This study addressed the pressure required for a minimum direct gap of 1.759 eV in CsAgO (I4/mmm), within 0.020 eV. The minimum direct gap was calculated with r2SCAN+rVV10 using VASP 6.6.1. All calculations used structures previously relaxed with PBEsol. Only the settings 0, 2, 4 and 6 GPa were available for the calculations.

The first run, at 6 GPa, gave 1.416 eV. Since the opening run at an outermost setting fell short of the target, the search continued on the one remaining side, with 4 GPa, which yielded 1.501 eV. Since the last change was in the correct direction but too small, we continued to 0 GPa and obtained 1.769 eV. This value fell within the tolerance, so the search was concluded after three runs.